Which of 10 crystals that contain hafnium has an elastic constant C12 of 75 GPa, within 6 GPa? The elastic constant C12 is calculated for one candidate at a time, with PET-OMat-S in UPET 0.3.1. We start from earlier calculations. They give the following mean nearest-neighbour distance for the candidates.

| candidate | structure | mean nearest-neighbour distance (Å) |
|---|---|---|
| YHf3Mn3Ge6 | P6mm | 2.61 |
| HfNiSn | half-Heusler | 2.64 |
| HfTi3CN3 | R3m | 2.16 |
| Hf2Nb2CrN5 | I4/mmm | 2.15 |
| HfO2 | rutile | 2.10 |
| HfWB | P3m1 | 2.24 |
| ZrHfTi2Mo8 | P3m1 | 2.76 |
| LaHf3Bi5 | P-62m | 2.89 |
| HfPd5 | F-43m | 2.74 |
| Hf2TiMo | Heusler | 2.91 |

We can use a trend here. Earlier results for crystals that contain hafnium show that the elastic constant C12 is mostly lower where the mean nearest-neighbour distance is larger. This points to the next candidate. For HfTi3CN3, the first candidate, the calculation gives 147 GPa. The value is above the target. Next is HfNiSn, with a larger mean nearest-neighbour distance of 2.64 Å. It gives 72 GPa. The search ends with HfNiSn. Its value of 72 GPa lies within the tolerance. Total: two runs.